Screening crystals that contain tin by Young's modulus

Target: a Young's modulus of 170.4 GPa, within 4.0 GPa. Candidates: 12 crystals that contain tin. Each is calculated in turn with r2SCAN+rVV10 in the unnamed code. Below is the formation energy for each candidate, as found in earlier calculations.

```
candidate            formation energy (eV/atom)
Lu3ScAu4Sn4 (P-43m)                      -0.889
TiSnSeS3 (P3m1)                          -1.012
LuSc3Au4Sn4 (P-43m)                      -0.873
Sn3PbTe4 (Pm-3m)                         -0.328
SiSnS4 (P-4m2)                           -0.576
PtSnS4 (P-3m1)                           -0.549
Sn3TeSeS (P3m1)                          -0.392
Mg3SnO (Pm-3m)                           -1.172
SnPb3Se4 (C2/m)                          -0.439
Sn3I5Br (P3m1)                           -0.826
VMnSn2Se8 (P-1)                          -0.548
Ca4SnPbO8 (P2/m)                         -2.612
```

The choice is guided by earlier results for crystals that contain tin: where the formation energy is higher, the Young's modulus is mostly lower.

For VMnSn2Se8, the first candidate, the Young's modulus comes out as 44.1 GPa. Since the value is too low, Mg3SnO is tried next for its lower formation energy of -1.172 eV/atom. It gives 133.4 GPa. The result falls short of the target, so a crystal with a lower formation energy follows. Ca4SnPbO8, with -2.612 eV/atom, gives 169.1 GPa. A match. Search finished after three runs.